Search over biaxial strain in the (0001) plane for a chosen volume per atom of Nb2C (CdI2 type)

This search sought the biaxial strain in the (0001) plane giving Nb2C (CdI2 type) a volume per atom of 14.14 Å³, within 0.02 Å³. All runs used MACE-MPA-0 with MACE. Runs were possible only at -1, -0.5, 0, +0.5 and +1 %.

A first calculation at +1 % returned 14.23 Å³. It is known that stretching a crystal usually gives it more volume. Because the current value was too high, +0.5 % was chosen next. It gave 14.15 Å³. This was close enough to 14.14 Å³ to end the search. In total it took two runs.